**Tuning the volume per atom of ScGaS3 (P3m1) through the pressure**

The aim is to find the pressure that brings the volume per atom of ScGaS3 (P3m1) to 20.47 Å³ within 0.03 Å³. We calculate this with PBE+D3(BJ) in VASP. We compute this quantity only at 0, 0.5, 1 and 1.5 GPa.

We start at 0 GPa and obtain 20.93 Å³.

With the current value too high, we turn to 1 GPa, because pressure lowers the volume per atom. This run yields 20.47 Å³. This run satisfies the tolerance and completes the search.